**Finding the pressure that gives ZnSnN2 (R3m) a target volume per atom**

We look for the pressure at which ZnSnN2 (R3m) has a volume per atom of 13.40 Å³, within 0.05 Å³, using PBEsol calculations in VASP 6.6.1. Calculations are available only at the following settings: 0, 3, 6 and 9 GPa.

The search begins at 0 GPa, with a result of 13.53 Å³.

So far the result is too high. It is known that pressure lowers the volume per atom. The search therefore continues with 3 GPa and obtains 13.26 Å³. No setting meets the tolerance. The target of 13.40 Å³ lies between the results for the neighbouring settings 0 GPa and 3 GPa, but neither is close enough. The nearer one is 0 GPa, with 13.53 Å³. A straight line between the two results reaches the target at about 1.4 GPa.